Among 15 crystals of three elements, we look for one with a minimum direct gap of 2.906 eV ± 0.100 eV. Candidates are calculated one by one with revPBE+D3 in GPAW 26.7.0. The crystal structures were relaxed beforehand with PBEsol. The table lists the known mean atomic mass of each candidate.

```
candidate                  mean atomic mass (u)
Al2GaSb3 (Imm2)                              81
Al5InP6 (P3m1)                               36
Ga5BAs6 (Pmm2)                               67
SnSiO4 (P2_1)                                35
Ga5InAs6 (Pmm2)                              76
Si2SnO6 (C2)                                 30
Al6As5P (P3m1)                               47
Ga2AsP (Pmn2_1)                              61
Al4Sb3P (Pmm2)                               63
SiGeO4 (P2_1)                                27
Ga6As5P (P3m1)                               69
Zn2PI (P3m1)                                 72
LaAlO3 (cubic perovskite)                    43
Ga2AsP (Cm)                                  61
AlGa5As6 (Pmm2)                              69
```

The choice uses a trend from earlier results for crystals of three elements: where the mean atomic mass is higher, the minimum direct gap is mostly smaller.

1. Starting with Al4Sb3P, the calculation gives 0.725 eV.
2. To raise the result, the next crystal has a lower mean atomic mass: SnSiO4, 35 u, giving 2.742 eV.
3. Since the value is too low, the next candidate has a lower mean atomic mass: Si2SnO6, with 30 u. Result: 3.704 eV.

After three runs, the search ends without a match. The results so far and the rule that guided the search put the wanted mean atomic mass between 30 u and 35 u, but no untried candidate falls in that range. The closest result was that of SnSiO4, at 2.742 eV.